Strain along [001] under uniaxial stress as a means of setting the uniaxial stress of Mg7PbTe2Se6 (Amm2)

We seek the strain along [001] under uniaxial stress at which the uniaxial stress of Mg7PbTe2Se6 (Amm2) equals -0.38 GPa to within 0.04 GPa. The calculations use PBEsol as implemented in the unnamed code. Runs are limited to -2.4, -1.2, +1.2 and +2.4 %, and no intermediate settings are available.

We begin at +1.2 %, which gives 0.23 GPa. Physically, more stretching needs more tensile stress. As the value so far is too high, the next run was made with -1.2 %, which yields -0.21 GPa. A linear estimate from the last two results places the target near -2.1 %. We therefore run at -2.4 %, the closest available setting, and obtain -0.39 GPa. The target value is thus reached within the tolerance, and the search ends at this point.

All runs mentioned in this section appear in the table that follows, arranged in the order of their execution.

\begin{tabular}{lr}
\hline
strain (\%) & uniaxial stress (GPa) \\
\hline
1.2 & 0.23 \\
-1.2 & -0.21 \\
-2.4 & -0.39 \\
\hline
\end{tabular}